Here the question is which of 11 crystals of space group Imma reaches a formation energy of −0.87 eV/atom, within 0.06 eV/atom. We answer it by calculating one candidate after another with PBE in VASP.

The following table gives the known mean atomic mass of all candidates.

```
candidate,mean atomic mass (u)
LuGaGe,105.77
NiIr,125.46
GeSnBi2O7,65.57
MnAg2Sn2,101.62
PtSnSe4,104.95
SrHfO3,62.82
ZrSnSe4,87.64
LaMnFe,83.23
TiSnSe4,80.41
TaNbSe5,95.53
HfSnSe4,102.18
```

For crystals of space group Imma, earlier results link a higher mean atomic mass to a higher formation energy in most cases, and the search relies on this link.

The search starts with LaMnFe, whose formation energy comes out at 0.16 eV/atom.

Since the value is too high, the search moves to GeSnBi2O7, whose mean atomic mass is lower at 65.57 u. Its result is −1.45 eV/atom.

A straight line through the last two results puts the target at a mean atomic mass of about 71.93 u. Of the candidates left, TiSnSe4 comes nearest with 80.41 u, and it gives −0.67 eV/atom.

The search finds no crystal that meets the target. Its rule and the data collected so far limit the mean atomic mass of the wanted crystal to the range from 65.57 u to 80.41 u, but the list of untried candidates contains none in that range. TiSnSe4 gives the nearest value, −0.67 eV/atom.